For TaTe2 (C2/m), we vary the strain along [100] under uniaxial stress and calculate the transverse strain with PBE+D3(BJ) in VASP 6.6.1 until it meets 0.23 %, within 0.04 %. The available runs cover -2, -1, +1 and +2 % and no other settings.

A first run at +1 % returns -0.21 %.
Because a crystal that is stretched in one direction usually shrinks across it, a result that is too low points to -2 % as the next setting. That run gives 0.46 %.
The last two runs, joined by a straight line, point to roughly -1.0 %. At -1 %, the nearest available setting, the result is 0.23 %.
With the result inside the tolerance around the target of 0.23 %, the search finishes after three runs.